The question for LuAl2BiO6 (R3) is which biaxial strain in the (0001) plane puts its mean nearest-neighbour distance at 2.0070 Å, allowing 0.0030 Å either way. We find out with SevenNet-0 calculations in SevenNet 0.13.0. The settings available for the runs were -2.4, -1.2, 0, +1.2 and +2.4 %, and no others.

Our first run is at 0 %, and it comes out at 1.9801 Å. The value so far is too low. Since stretching a crystal usually moves its atoms apart, the next setting should lie on the side that corrects this, so we try +1.2 %, which gives 1.9935 Å. A straight line through the last two runs reaches the target at about +2.4 %. The nearest available setting is +2.4 %, which gives 2.0080 Å. Since the result now agrees with the target within the tolerance, no further runs are needed.